Using LDA in Quantum ESPRESSO, we search for the thickness of a film with (11-20) faces at which the surface energy of ZrMoCN (P3m1) comes to 3.05 J/m², allowing a deviation of 0.01 J/m². The setting must come from the list 4.5, 6, 7.5 and 9 Å, as these are the only values at which a run is possible.

We begin at 7.5 Å and obtain 3.01 J/m². Too low a value and only one run leave the direction open. A second calculation at 4.5 Å returns 3.05 J/m². The result is close enough to the target of 3.05 J/m², so no further run is needed.